## Screening crystals of space group Pmm2 for a chosen maximum zone-centre phonon frequency without LO shift

Among 13 crystals of space group Pmm2, one with a maximum zone-centre phonon frequency without LO shift of 209 cm⁻¹, within 20 cm⁻¹, is sought. Candidates are calculated one at a time with PET-OMAD-S in UPET. Earlier calculations give the mean nearest-neighbour distance of each candidate:

| candidate | mean nearest-neighbour distance (Å) |
|---|---|
| AlCu6Pb | 2.54 |
| ZrNb3Si4 | 2.63 |
| Al3Ga3P5N | 2.28 |
| Zn3In2Pt3 | 2.66 |
| Lu2Al3In3 | 2.97 |
| ZrSi3Ge4 | 2.43 |
| InB3Sb4 | 2.34 |
| Hg8Te7Se | 2.78 |
| AlGa3SbN3 | 2.03 |
| TaNb3Bi4 | 2.85 |
| In7BAs8 | 2.49 |
| Ag2AuSn | 2.87 |
| CdAg5Pb2 | 2.90 |

Earlier results for crystals of space group Pmm2 show that those with a larger mean nearest-neighbour distance mostly have lower values of maximum zone-centre phonon frequency without LO shift. This guides the choice. For Ag2AuSn, the first candidate, the maximum zone-centre phonon frequency without LO shift is 175 cm⁻¹. The value is too low, so TaNb3Bi4 is tried next for its smaller mean nearest-neighbour distance of 2.85 Å. It gives 213 cm⁻¹. This crystal is the one looked for, found after two runs.